The search covers 11 crystals that contain cobalt, with the goal of a net spin moment per atom of 0.818 μB within 0.040 μB. One candidate at a time is calculated with PBE, run in GPAW 26.7.0. Before these calculations, all structures were relaxed with PBEsol. The density of states near the Fermi level of each candidate is already known from earlier calculations and is listed in the table below.

```
candidate	structure	DOS within 0.2 eV of the Fermi level (states/eV per atom)
CoPt	CsCl type	1.605
AlCoCu4Ag2	Pmm2	0.703
Co2Cu	CdI2 type	0.711
CoCuAgSn	F-43m	0.674
Co2Ni4PdPt	Pmmm	1.412
CoCuAg	P3m1	0.807
CoCu	Cmmm	0.963
Co2NiRu	P3m1	1.160
FeCoCuPd	Pmmm	0.791
InCo6BiN2	P4/mmm	0.723
CoNiO2	R-3m	0.582
```

Previous work on crystals that contain cobalt indicates that a higher density of states near the Fermi level usually accompanies a larger net spin moment per atom. This relation helps decide which candidate to try next.

The search starts with CoCuAgSn. Its calculated net spin moment per atom is 0.175 μB.

The value is below the target. The next candidate therefore has a higher density of states near the Fermi level: Co2Ni4PdPt, at 1.412 states/eV per atom, gives 0.888 μB.

Since the last result is too high, CoCu is chosen next for its lower density of states near the Fermi level of 0.963 states/eV per atom. The calculation gives 0.802 μB.

This crystal meets the requirement, and the search is complete after three runs.